Calculations with PBE in GPAW 26.7.0 are used to establish the pressure that gives LuGaSn (Imma) a lattice parameter b of 6.288 Å, to within 0.020 Å. The available settings are restricted to 0, 1.5, 3 and 4.5 GPa.

The search is begun at 0 GPa, where 6.693 Å is found. Because pressure usually shortens the lattice parameters, a value that is too high indicates on which side the search should continue. Accordingly, 1.5 GPa is tried next, and 6.585 Å is obtained. A straight line through the last two runs reaches the target at about 5.6 GPa. The nearest available setting, 4.5 GPa, gives 6.206 Å. The target lies between the results at 1.5 GPa and 4.5 GPa, so 3 GPa is tried next. It gives 6.284 Å. Agreement with the target within the tolerance is reached, and the search is closed, four runs having been made.

The calculations referred to above are collected in the table that follows, listed in sequence.

| pressure (GPa) | b (Å) |
|---|---|
| 0 | 6.693 |
| 1.5 | 6.585 |
| 4.5 | 6.206 |
| 3 | 6.284 |